Screening crystals of space group P-6m2 for a prescribed mean nearest-neighbour distance

Among 12 crystals of space group P-6m2, one is to be found whose mean nearest-neighbour distance equals 2.3859 Å within a tolerance of 0.0300 Å. The candidates are calculated one after another, with vdW-DF-cx in SIESTA 5.4.2. Below, each candidate is listed together with its known mean atomic mass.

<table>
<tr><th>candidate</th><th>mean atomic mass (u)</th></tr>
<tr><td>VInP2I2</td><td>80</td></tr>
<tr><td>W3MoS8</td><td>75</td></tr>
<tr><td>ZnSiN2</td><td>30</td></tr>
<tr><td>WSnSe2S2</td><td>87</td></tr>
<tr><td>Cu2AgSb</td><td>89</td></tr>
<tr><td>Si2GeC</td><td>35</td></tr>
<tr><td>GaBN2</td><td>27</td></tr>
<tr><td>TiMoTe2S2</td><td>77</td></tr>
<tr><td>ReMoSe4</td><td>100</td></tr>
<tr><td>NbCo6Si2Ge4</td><td>61</td></tr>
<tr><td>NbNiS4</td><td>47</td></tr>
<tr><td>WSeS</td><td>98</td></tr>
</table>

Earlier results for crystals of space group P-6m2 show a tendency for a higher mean atomic mass to go with a larger mean nearest-neighbour distance, and this tendency guides the search.

For WSeS, taken first, the mean nearest-neighbour distance comes out as 2.4875 Å. As the result is too high, Cu2AgSb is taken next, its mean atomic mass of 89 u being lower. The calculation gives 2.5441 Å. The outcome for Cu2AgSb moves away from the target, so the mean atomic mass is seen to be an imperfect guide. The search is continued with the remaining candidates. As the result is too high, W3MoS8 is taken next, its mean atomic mass of 75 u being lower. The calculation gives 2.4169 Å. A value above the target calls for a crystal with a lower mean atomic mass. The choice falls on NbCo6Si2Ge4 (61 u), which yields 2.4094 Å. This crystal meets the target within the tolerance, and no further candidates are examined after four runs.